Goal: pick, from 10 crystals of space group R3m, a crystal with a minimum direct gap of 0.617 eV within 0.070 eV. The minimum direct gap comes from WC runs in GPAW, one candidate at a time. A prior r2SCAN relaxation fixes the structures used here.

The following table gives the mean atomic mass of every candidate.

| candidate | mean atomic mass (u) |
|---|---|
| SiGeSn2O8 | 39 |
| Na2Ti3Cl8 | 36 |
| ZnPbS2 | 84 |
| Cs2SnI3Br3 | 112 |
| GeSnTeSe | 99 |
| KBrO3 | 33 |
| InTlSe2 | 119 |
| ScGe3H3O6 | 28 |
| ZrTiSn2O6 | 47 |
| Na2Hf3Cl8 | 67 |

Earlier results for crystals of space group R3m show that a higher mean atomic mass mostly goes with a smaller minimum direct gap. This guides the choice of the next candidate.

Starting with ZnPbS2, we obtain 1.487 eV. Above target. Next comes Cs2SnI3Br3, with a higher mean atomic mass (112 u), and the result is 0.603 eV. This crystal satisfies the target of 0.617 eV within the tolerance, and the search closes after two runs.